vdW-DF3-opt1 calculations in Quantum ESPRESSO, one candidate at a time, are used to find which of 9 crystals of three elements reaches a band gap of 0.937 eV within 0.100 eV. The calculations use structures previously relaxed with HSE06. The mean atomic mass, already known, is listed for each candidate:

\begin{tabular}{lrr}
\hline
candidate & structure & mean atomic mass (u) \\
\hline
MgCd4Te5 & R3m & 111 \\
TaBiO4 & I4\_1/amd & 76 \\
AuIrS2 & R-3m & 113 \\
AuIrSe2 & R-3m & 137 \\
AuIrTe2 & R-3m & 161 \\
Mg2AsP7 & P1 & 34 \\
SiC3N4 & Pm & 15 \\
Si3CN4 & Pm & 19 \\
MgTiO3 & R3c & 24 \\
\hline
\end{tabular}

Among crystals of three elements, a higher mean atomic mass has mostly gone with a smaller band gap in earlier results, and this guides the search.

First, AuIrSe2 is calculated: 0.550 eV.

To raise the result, the next candidate has a lower mean atomic mass: AuIrS2 at 113 u, yielding 0.949 eV.

This crystal meets the target of 0.937 eV, ending the search after two runs.